The task: find the shear strain ε_xy at which CdF2 (fluorite) has a shortest interatomic distance of 2.317 Å, to within 0.001 Å. We compute with PBEsol in the unnamed plane-wave code. The set of possible settings consists of 0, +0.57, +0.86, +1.14, +1.43, +1.71 and +2 % and nothing in between.

At +0.57 %, the first calculation yields 2.324 Å. The result lies above the target. To find the direction, we run at 0 %, which yields 2.331 Å. The last two runs, joined by a straight line, reach the target near +1.14 %. The run at +1.14 %, the nearest setting, returns 2.317 Å. That is close enough to the target 2.317 Å, and the search ends. It takes three runs in total.